Among 12 vanadium-doped crystals that contain oxygen, we look for a change in volume per atom of 1.27 %, within 0.10 %, and run r2SCAN+rVV10 in the unnamed code on one candidate at a time. The following table collects the distance to the site's neighbours of the candidates, taken from earlier calculations.

```
candidate  crystal structure                     defect  mean distance to neighbours (Å)
Y2Si2O7                 C2/m  V-doped, cell of 33 atoms                             1.78
Ca2SnO4                 Pbam  V-doped, cell of 28 atoms                             2.00
ZrSiO4              I4_1/amd  V-doped, cell of 48 atoms                             1.75
InGaZnO4                 R3m  V-doped, cell of 28 atoms                             2.07
ZrTiO4                  P2/c  V-doped, cell of 36 atoms                             1.96
ScNbO4                  P2/c  V-doped, cell of 48 atoms                             1.92
PbTiO3                  P4mm  V-doped, cell of 40 atoms                             1.90
BaZrO3                I4/mcm  V-doped, cell of 40 atoms                             1.99
IrO2                P4_2/mnm  V-doped, cell of 24 atoms                             1.94
HfSiO4              I4_1/amd  V-doped, cell of 48 atoms                             1.75
SrTiO3                I4/mcm  V-doped, cell of 40 atoms                             2.70
Ta2O5                   Cmmm  V-doped, cell of 28 atoms                             1.92
```

The choice follows a trend in earlier results for vanadium-doped crystals that contain oxygen: a larger distance to the site's neighbours usually comes with a smaller change in volume per atom. The search starts with V-doped ScNbO4 and yields −1.09 %. Too low. The next candidate, V-doped ZrSiO4, has a smaller distance to the site's neighbours (1.75 Å) and yields 1.27 %. With this result the search finds its crystal and stops after two runs.